**The volume per atom of crystals that contain lead and a search for a chosen value**

My aim was to find a crystal among 11 crystals that contain lead with a volume per atom of 26.33 Å³, allowing a deviation of 0.60 Å³. Each candidate was calculated separately with revPBE+D3(BJ) in VASP.

The table below lists the mean atomic mass of each candidate, which was already known.

| candidate | structure | mean atomic mass (u) |
|---|---|---|
| Pd3PbC | Pm-3m | 108 |
| PbSe | rock salt | 143 |
| PbF2 | fluorite | 82 |
| PbTe | rock salt | 167 |
| PbS | WC type | 120 |
| PbTe | CsCl type | 167 |
| PbS | Cmcm | 120 |
| PbTiO3 | cubic perovskite | 61 |
| PbS | CsCl type | 120 |
| PbSe | CsCl type | 143 |
| PbS | rock salt | 120 |

Among crystals that contain lead, a higher mean atomic mass mostly goes with a larger volume per atom, according to earlier results. This helped me decide which candidate to try.

I started with PbTe (rock salt), which gave 33.36 Å³. To bring the result down, I went to PbSe (rock salt), which has a lower mean atomic mass (143 u). Its result was 28.51 Å³. Because the result was too high, I looked for a lower mean atomic mass and chose PbS (WC type) at 120 u. I got 25.97 Å³. So this is the crystal I was searching for, and I stopped at this point.